To find the biaxial strain in the (0001) plane that gives Co3RuSi3Ge (R3) a density of 7.78 g/cm³ (within 0.01 g/cm³), I ran UPET with PET-OMat-S at several settings. Keep in mind that the settings are limited to -3, -2, -1 and 0 %.

The first run, at 0 %, gave 7.59 g/cm³. We are too low at this point. It is known that stretching a crystal usually lowers its density. That points to -2 %, which gives 7.78 g/cm³. This lies within the tolerance of the target. The search took two runs.